## Tuning the lattice parameter a of CaF2 (fluorite) by share of Ca replaced by Cd

Problem: for CaF2 (fluorite), which share of Ca replaced by Cd brings the lattice parameter a to 5.3987 Å within 0.0020 Å? Each trial is a WC calculation in Quantum ESPRESSO. Runs are possible only at 0, 25, 50, 75 and 100 %.

Run 1, at 50 %, gives 5.4121 Å.
This is too high, and one run cannot show which way to go, so a second run is made at 75 %. It gives 5.4043 Å.
A linear estimate gives about 93 %. The nearest setting that can be run is 100 %. It gives 5.3953 Å.
Result: no setting found. The neighbours 75 % and 100 % bracket 5.3987 Å, both outside the tolerance, and 100 % comes closer, at 5.3953 Å. Interpolating linearly, 5.3987 Å would be reached at about 91 %.